Target: a shear modulus of 21.03 GPa, within 2.00 GPa. Candidates: 10 crystals of space group F-43m that contain oxygen. Method: MACE-MPA-0 in MACE 0.3.16, one candidate per run.

Previous calculations provide the following formation energy for the candidates.

```
candidate   formation energy (eV/atom)
BaSrTiRuO6                      -2.590
SiCO4                           -1.835
Mg4TiSiO8                       -2.949
SiGeO4                          -2.326
TiCO4                           -2.078
Mg4ZrSnO8                       -2.715
Ga4CdSnO8                       -1.707
HfSiO4                          -3.190
BaSrHfTaO6                      -3.248
SiSn6O8                         -1.735
```

Previous results on crystals of space group F-43m that contain oxygen indicate that the shear modulus is mostly lower when the formation energy is higher. This trend directs the search.

The search starts with Mg4ZrSnO8, which gives 59.91 GPa. This is too high, so the next candidate has a higher formation energy: SiCO4, with -1.835 eV/atom. It gives 70.67 GPa. Contrary to the rule of thumb, SiCO4 lies further from the target. Factors other than the formation energy play a part. The search goes on. Since the value is above the target, the search moves to a higher formation energy. Ga4CdSnO8, at -1.707 eV/atom, yields 20.41 GPa. The crystal meets the criterion, so no further candidate is needed. Total: three runs.